This search concerned the strain along [1-100] under uniaxial stress needed for GeSb2Te4 (R3m) to reach a uniaxial stress of −1.154 GPa, within 0.200 GPa. The uniaxial stress was calculated with rev-vdW-DF2, using VASP. Only the settings -3, -1.5, +1.5 and +3 % were available for the runs.

The search began at −1.5 %, which gave −0.875 GPa.

The value so far was too high. Since more stretching needs more tensile stress, the next run used −3 %, which gave −1.658 GPa. For −3 % and −1.5 %, two neighbouring settings, the results enclosed the target of −1.154 GPa without either coming within the tolerance. I therefore recorded −1.5 % as the closest, with −0.875 GPa. Along a straight line between the two results, the target was reached at about −2.0 %.